The task is to find which of 8 crystals that contain hafnium has a minimum direct gap of 1.420 eV, within 0.100 eV. The minimum direct gap is calculated for one candidate at a time with r2SCAN in GPAW. Earlier calculations provide the mean nearest-neighbour distance for every candidate, as given in the following table.

```json
[
  {"candidate": "ZrHfTiO6 (Imm2)", "mean nearest-neighbour distance (Å)": 2.12},
  {"candidate": "HfTiSe4 (P2_1/m)", "mean nearest-neighbour distance (Å)": 2.62},
  {"candidate": "Zr2HfTiS8 (C2/m)", "mean nearest-neighbour distance (Å)": 2.50},
  {"candidate": "Hf2SnPbO6 (Amm2)", "mean nearest-neighbour distance (Å)": 2.07},
  {"candidate": "ZrHfO4 (P4/mmm)", "mean nearest-neighbour distance (Å)": 2.19},
  {"candidate": "HfSnPb2O6 (P4mm)", "mean nearest-neighbour distance (Å)": 2.14},
  {"candidate": "HfNiSi (half-Heusler)", "mean nearest-neighbour distance (Å)": 2.49},
  {"candidate": "ZrHfSeO3 (Pmm2)", "mean nearest-neighbour distance (Å)": 2.12}
]
```

The choice is guided by a trend seen in earlier results for crystals that contain hafnium: where the mean nearest-neighbour distance is larger, the minimum direct gap is mostly smaller.

1. The search began with ZrHfO4. Its minimum direct gap came out as 3.953 eV.
2. The value lies above the target. The next calculation was for HfTiSe4, which has a larger mean nearest-neighbour distance (2.62 Å), and the result was 0.618 eV.
3. A linear estimate from the last two results placed the target at a mean nearest-neighbour distance of about 2.52 Å. The nearest candidate left was Zr2HfTiS8 (2.50 Å), which gave 0.400 eV.
4. The rule of thumb did not hold for Zr2HfTiS8, whose result lies further from the target. The mean nearest-neighbour distance alone is not decisive, so the search proceeds. As the value is too low, the search moved to a smaller mean nearest-neighbour distance, choosing HfNiSi (2.49 Å). The calculation gave 1.449 eV.

The result matches the target of 1.420 eV, so this is the crystal that was looked for. The search took four runs.